The strain along [0001] under uniaxial stress that brings GaInN2 (P3m1) to the wanted band gap

For GaInN2 (P3m1), I look for the strain along [0001] under uniaxial stress at which the band gap comes to 0.315 eV, within 0.006 eV, using PBE+D3(BJ) in PySCF. I relaxed the crystal structures beforehand with PBEsol, a different method from the one behind these values. The available runs cover -1, -0.5, 0, +0.5 and +1 %, with nothing in between.

The first run, at 0 %, gives 0.285 eV. That falls short of the target, but one run alone does not show which way to go. At −0.5 % I get 0.315 eV. This meets the target 0.315 eV within the tolerance, so no further runs are needed.